The question is which of 12 crystals of two elements has a minimum direct gap of 4.05 eV, within 0.20 eV. The minimum direct gap is calculated for one candidate at a time, with r2SCAN+D4 in the unnamed code. The mean atomic mass of all candidates is already available. It is listed below.

<table>
<tr><th>candidate</th><th>mean atomic mass (u)</th></tr>
<tr><td>CaI2 (Pnnm)</td><td>98</td></tr>
<tr><td>GaS (Pnnm)</td><td>51</td></tr>
<tr><td>ZnSe (P6_3mc)</td><td>72</td></tr>
<tr><td>SiC (zinc blende)</td><td>20</td></tr>
<tr><td>Bi2Te3 (R3m)</td><td>160</td></tr>
<tr><td>CaF2 (fluorite)</td><td>26</td></tr>
<tr><td>AlCl3 (C2/m)</td><td>33</td></tr>
<tr><td>In2S3 (R-3c)</td><td>65</td></tr>
<tr><td>As2Se3 (C2/m)</td><td>77</td></tr>
<tr><td>CdS (wurtzite)</td><td>72</td></tr>
<tr><td>CdSe (P6_3mc)</td><td>96</td></tr>
<tr><td>Si3N4 (Fd-3m)</td><td>20</td></tr>
</table>

Within crystals of two elements, crystals with a higher mean atomic mass mostly show a smaller minimum direct gap. This comes from earlier results. It guides which candidate we try.

The first crystal tried is CaF2. The result is 8.33 eV.

The value lies above the target. So the next candidate should have a higher mean atomic mass. We take CaI2, whose mean atomic mass is 98 u. The result is 3.94 eV.

The value meets the target of 4.05 eV. The search ends with this crystal.